Question: which of 11 films with (110) faces has a surface energy of 1.2 J/m², within 0.1 J/m²? We calculate the surface energy one candidate at a time, using PET-OMat-S in UPET. Earlier calculations cover the mean nearest-neighbour distance of each candidate. The values are collected in this table.

| candidate | crystal structure | film | mean nearest-neighbour distance (Å) |
|---|---|---|---|
| NbN(110) | I4_1md | 7.1 Å | 2.158 |
| Sc4InN5(110) | I4/mmm | 6.8 Å | 2.211 |
| BPC2(110) | P222_1 | 8.6 Å | 1.642 |
| Ni5Pt(110) | Pmmm | 8.4 Å | 2.472 |
| HfPdBi(110) | I4mm | 9.6 Å | 2.786 |
| SrB6(110) | Pm-3m | 8.8 Å | 1.880 |
| GaAlAs2(110) | P4/mmm | 13.4 Å | 2.588 |
| Mn2AlAu(110) | Pmmm | 4.5 Å | 2.663 |
| HfTaC2(110) | P4/mmm | 6.8 Å | 2.236 |
| ScAg(110) | CsCl type | 12.0 Å | 2.901 |
| MnGa(110) | P4/mmm | 13.4 Å | 2.625 |

The choice is guided by earlier results for films with (110) faces. They show that a larger mean nearest-neighbour distance mostly comes with a lower surface energy.

First up is HfTaC2(110), with a surface energy of 1.5 J/m². Above target. The next choice is Ni5Pt(110), with a larger mean nearest-neighbour distance of 2.472 Å. Its result is 1.8 J/m². With Ni5Pt(110), the value moved away from the target. This shows that the mean nearest-neighbour distance is only a rough guide. Since the value is too high, we look for a larger mean nearest-neighbour distance. HfPdBi(110) has 2.786 Å. It gives 0.9 J/m². Drawing a straight line through the last two results gives a mean nearest-neighbour distance of about 2.681 Å. We pick Mn2AlAu(110), whose mean nearest-neighbour distance of 2.663 Å is closest. It gives 1.2 J/m². This is the crystal the search was after. It took four runs to find it.